The task is to find the share of Si replaced by Ge that gives WSi2 (I4/mmm) a density of 11.9 g/cm³. The result may differ from the target by 0.1 g/cm³. Each run uses PBEsol in GPAW. Calculations are available only at 0, 12.5, 62.5, 87.5 and 100 %.

We begin with a run at 100 %. This gives 12.2 g/cm³.

With the starting setting at the edge of what is available and its result above the target, the search can only proceed in one direction. It moves to 87.5 %, where the calculation returns 11.9 g/cm³. That meets the target of 11.9 g/cm³. No further runs are needed.